**Finding the biaxial strain in the (001) plane that gives Al2Ga3As5 (I-4m2) a chosen band gap**

We want to find the biaxial strain in the (001) plane at which Al2Ga3As5 (I-4m2) has a band gap of 0.824 eV, give or take 0.030 eV. To do so, we run calculations with PBEsol in Quantum ESPRESSO. Only the following settings can be computed: -2, -1, 0, +1 and +2 %.

The search opens at 0 %, with a result of 0.914 eV. Since the result lies above the target and one run says nothing about the trend, a second run follows at −1 %. The result is 0.960 eV. Drawing a straight line through the two most recent results points to about +2.0 %. We take the closest setting, +2 %, and get 0.623 eV. One of the runs at 0 % and +2 % is above the target and the other below it. A run at +1 %, in between, gives 0.767 eV. The target of 0.824 eV falls in the gap between two neighbouring settings, 0 % and +1 %. Both results stay outside the tolerance, so no setting qualifies. The best available is +1 %, giving 0.767 eV, while a straight-line estimate between the two points to about +0.6 %.